We determine the strain along [0001] under uniaxial stress for which the transverse strain of LaLuIr6B4 (P6/mmm) comes to −0.51 %, within 0.10 %, by a sequence of calculations with PET-OMat-S in UPET. At settings other than -3, -1.5, +1.5 and +3 %, no runs could be done.

A first run is made at −3 %. It gives 1.11 %. It is known that a crystal that is stretched in one direction usually shrinks across it. With the current value too high, the search therefore moves to −1.5 %, where the result is 0.54 %. By a linear estimate based on the last two runs, the target lies at about +1.3 %. The next run is therefore at +1.5 %, with the result −0.54 %. With this value the tolerance is met, and the search is complete.